**Picking out one of the crystals that contain tungsten by its formation energy**

The search covers 10 crystals that contain tungsten, looking for a formation energy of −0.5490 eV/atom within 0.0700 eV/atom, and each candidate is calculated individually with r2SCAN in VASP 6.6.1.

For each candidate, the mean nearest-neighbour distance is known from previous calculations and is shown below.

```
candidate   structure  mean nearest-neighbour distance (Å)
WSnO5            Pmm2                                1.884
ZrWSn2S8         C2/m                                2.482
TaAl2W3Mo2         C2                                2.571
TaWMoP3            Cm                                2.461
WTeO6            P2_1                                1.851
RhIrW6           Pm-3                                2.568
In6WO12           R-3                                2.024
HfNbW4C6         P3m1                                2.190
Ta2W3N5            Cm                                2.193
RbWAs2F        P4/mmm                                2.542
```

For crystals that contain tungsten, earlier results show that the formation energy is mostly higher where the mean nearest-neighbour distance is larger, so the search follows that trend.

First up is TaAl2W3Mo2, with a result of −0.1825 eV/atom. Being too high, this calls for a candidate with a mean nearest-neighbour distance that is smaller. TaWMoP3, at 2.461 Å, gives −0.6894 eV/atom. Following a linear estimate based on the last two results, a mean nearest-neighbour distance near 2.491 Å should hit the target. Among the candidates left, ZrWSn2S8 (2.482 Å) is nearest and gives −0.7727 eV/atom. This is a step away from the target for ZrWSn2S8, which the rule of thumb did not predict, so the mean nearest-neighbour distance is not the whole story. The search continues with the remaining candidates. As the result lies below the target, the search continues with RhIrW6, where the mean nearest-neighbour distance is larger at 2.568 Å, and obtains 0.0428 eV/atom. From a straight line through the last two points, the target should lie at a mean nearest-neighbour distance of around 2.506 Å. RbWAs2F, at 2.542 Å, is the closest of those left and gives −0.5774 eV/atom. This is the one we were after, which ends the search after five runs.